Task: find the thickness of a film with (11-20) faces at which Zn2Cd2TeS3 (P3m1) has a band gap of 1.622 eV ± 0.080 eV, using PBEsol+D3 in GPAW. Geometries come from an earlier relaxation with PBEsol. Only 4, 6.1, 8.1 and 10.1 Å are available as settings for the runs.

The run at 4 Å comes first and returns 2.822 eV. Since the first run, at an extreme setting, came out too high, the search can only move in one direction. 8.1 Å is next and yields 1.568 eV. The result is close enough to 1.622 eV, and the search ends here.